# Candidate crystals that contain carbon for a prescribed maximum zone-centre phonon frequency without LO shift

The search covers 15 crystals that contain carbon. The target is a maximum zone-centre phonon frequency without LO shift of 518.8 cm⁻¹ with a tolerance of 20.0 cm⁻¹, and each candidate is calculated singly with PET-MAD-S 1.6 in UPET 0.3.1. The starting point is the mean nearest-neighbour distance of each candidate, taken from earlier calculations. The table lists them.

```
candidate  structure  mean nearest-neighbour distance (Å)
Ag6SeC         P-6m2                               2.4574
WMoC          Pca2_1                               2.1024
TiV2C3         P-3m1                               2.0958
Zr2RuC      P6_3/mmc                               2.4350
Si4SnC5          R3m                               1.9008
HfVCN            R3m                               2.1504
W2SiC          P-6m2                               2.3000
Li2BC2        I4/mmm                               1.7392
WC           WC type                               2.2086
NbVBC           P3m1                               1.9676
TiNb2AlC2   P6_3/mmc                               2.2798
TiVC             R3m                               2.0432
ZrTiCS           R3m                               2.3159
YTaC2           R-3m                               2.3216
Ti2SiC          R-3m                               2.2630
```

In crystals that contain carbon, the maximum zone-centre phonon frequency without LO shift and the mean nearest-neighbour distance have mostly varied in opposite directions in earlier results. The search relies on this tendency when choosing candidates. The calculation begins with WC and yields 592.5 cm⁻¹. The target lies below this value. The next crystal should have a larger mean nearest-neighbour distance, and Ti2SiC, at 2.2630 Å, is chosen. Its result is 621.5 cm⁻¹. With Ti2SiC, the value moved away from the target instead of toward it. The mean nearest-neighbour distance does not account for everything. The search is continued. Since the result is too high, a candidate with a larger mean nearest-neighbour distance is chosen. YTaC2 has a mean nearest-neighbour distance of 2.3216 Å and gives 646.6 cm⁻¹. The result for YTaC2 moved away from the target, against the rule of thumb. The mean nearest-neighbour distance is therefore not all that counts. The search goes on. Since the result is too high, a candidate with a larger mean nearest-neighbour distance is chosen. Zr2RuC has a mean nearest-neighbour distance of 2.4350 Å and gives 539.2 cm⁻¹. Drawing a straight line through the two latest results gives a mean nearest-neighbour distance of roughly 2.4565 Å. Among those left, Ag6SeC lies nearest, at 2.4574 Å. It yields 510.6 cm⁻¹. With this result the sought crystal is found. The search is complete.